## Search among crystals that contain iron for a specified density

For 11 crystals that contain iron, the task is to find one whose density equals 12.06 g/cm³ within 0.30 g/cm³, by calculating the density of single candidates in SIESTA with AM05.

For guidance, the mean atomic mass of every candidate, known in advance, is tabulated below.

```
candidate    structure  mean atomic mass (u)
FeRuBi2O6         C2/m                 67.09
Fe4Co3Pt        P4/mmm                 74.41
FeCl2           rutile                 42.25
Sr2FeWSe6        Fm-3m                 88.88
Fe2Co             Fmmm                 56.87
Zn13Fe            C2/m                 64.70
Fe2RuBiO6           R3                 51.77
Sr2FeMoSe6       Fm-3m                 80.09
NaFeO2            C2/m                 27.71
Fe3Pt       Cu3Au type                 90.65
CaFe2As2        I4/mmm                 60.32
```

For crystals that contain iron, earlier results indicate that the density is mostly higher where the mean atomic mass is higher. The candidates are chosen on this basis. Zn13Fe was calculated first and yielded 8.11 g/cm³. As the last result is too low, Fe3Pt, with a higher mean atomic mass (90.65 u), was calculated next and gave 12.23 g/cm³. The result lies within the tolerance, and the crystal is taken as the one that was looked for.